**A target density: choosing among crystals that contain tellurium**

The task: among 9 crystals that contain tellurium, find one with a density of 5.64 g/cm³, within 0.10 g/cm³. Each candidate takes a PBE+D3 calculation in CP2K 2026.2, run one after another. We already have the mean atomic mass for all of them, as listed below.

```
candidate             mean atomic mass (u)
Cu2HgSiTe4 (I-42m)                  108.27
Hg2TeS (P3m1)                       140.21
Zn4TeSe2S (P3m1)                     72.39
KNaTe (half-Heusler)                 63.23
Zn4Te3Se (P-4m2)                     90.41
Zn3CdTe4 (P-43m)                    102.37
Hg4Te2SeS (Aem2)                    146.07
TeSe5 (C2)                           87.08
CdTe (zinc blende)                  120.00
```

For crystals that contain tellurium, earlier results suggest that the density is mostly higher when the mean atomic mass is higher. We let this guide the search. We start with Zn4TeSe2S. Its density comes out as 5.12 g/cm³. The result is below the target, so we move to a higher mean atomic mass. The crystal Zn4Te3Se, at 90.41 u, gives 5.51 g/cm³. From the last two results, a linear estimate gives a mean atomic mass of about 96.42 u. We take Zn3CdTe4, the nearest remaining crystal at 102.37 u, and get 5.59 g/cm³. That matches 5.64 g/cm³ closely enough, and we have found our crystal.